**HfTiO4 (P2_1): biaxial strain in the (001) plane needed for a given density**

Looking for the biaxial strain in the (001) plane that gives HfTiO4 (P2_1) a density of 7.53 g/cm³ (within 0.01 g/cm³). Using PBEsol in Quantum ESPRESSO. We can compute at -1.6, -0.8, 0, +0.8 and +1.6 % and at no other settings.

Started at 0 %. Result: 7.68 g/cm³.

The result is too high. From physics, stretching a crystal usually lowers its density. So the search goes to +0.8 %. It gives 7.61 g/cm³.

From a straight line through the last two results: about +1.71 %. Nearest setting, +1.6 %, gives 7.53 g/cm³.

This meets the target of 7.53 g/cm³. Done after three runs.

Run list, oldest first:

```
strain (%)	density (g/cm³)
0	7.68
0.8	7.61
1.6	7.53
```